Tuning the density of ZnW6SiSe6 (P-6) by strain along [0001] under uniaxial stress

To find the strain along [0001] under uniaxial stress that brings the density of ZnW6SiSe6 (P-6) to 10.329 g/cm³ (within 0.005 g/cm³), a series of PET-MAD-S 1.6 calculations was run in UPET 0.3.1. Runs are available only at 0, +0.75, +1.5 and +2.25 %.

The first run, at 0 %, gives 10.388 g/cm³.
Current result: too high. It is known that stretching a crystal usually lowers its density. That points to +1.5 %, which gives 10.330 g/cm³.
Since this is within tolerance, the search ends after two runs.